This search asks which biaxial strain in the (001) plane gives ZnSe (zinc blende) a density of 5.188 g/cm³, to within 0.006 g/cm³. Each step is a Stillinger-Weber calculation in LAMMPS. We can compute the crystal only at 0, +0.75, +1.5 and +2.25 %.

A first calculation at +2.25 % yields 5.151 g/cm³.

The current value is too low. It is known that stretching a crystal usually lowers its density, so the search shifts to +1.5 % and finds 5.187 g/cm³.

This result lies close enough to the target of 5.188 g/cm³, and the search ends after two runs.